Which of 12 films that contain cadmium has an ionisation energy of 6.512 eV, within 0.050 eV? Candidates are calculated one at a time with HSE03 using VASP 6.6.1. The structures used here come from an earlier relaxation with PBEsol.

For reference, the table gives the band gap of all candidates. The numbers are from earlier calculations.

```
candidate	crystal structure	film	band gap (eV)
Zn3CdHgSe5(100)	Imm2	4.1 Å	2.41
CdO(11-20)	wurtzite	5.5 Å	1.85
Cd2SeS(11-20)	–	8 Å, Se at the surface	2.60
CdTe(10-10)	wurtzite	7.9 Å	2.01
Cd2TeS(11-20)	–	8 Å, Te at the surface	2.58
Cd2SnPb2S5(11-20)	R3m	8.0 Å	1.84
CdPbSeS(11-20)	R3m	4.1 Å	2.46
Mg4CdS5(100)	I-4m2	6.0 Å	3.42
Sr3Cd2O5(001)	–	13 Å, Cd at the surface	1.43
CdZnS2(11-20)	P3m1	3.9 Å	3.55
CdHgSeS(11-20)	R3m	6.4 Å	1.81
Be3CdSeS3(11-20)	R3m	3.6 Å	4.08
```

Candidates are chosen with one trend in mind. In earlier results for films that contain cadmium, those with a larger band gap mostly show a higher ionisation energy.

The first crystal tried is Cd2SeS(11-20), with an ionisation energy of 6.452 eV. The value is too low. The next crystal, Mg4CdS5(100), has a larger band gap of 3.42 eV. The result is 6.514 eV. This matches the target of 6.512 eV within the tolerance. The search ends with this crystal.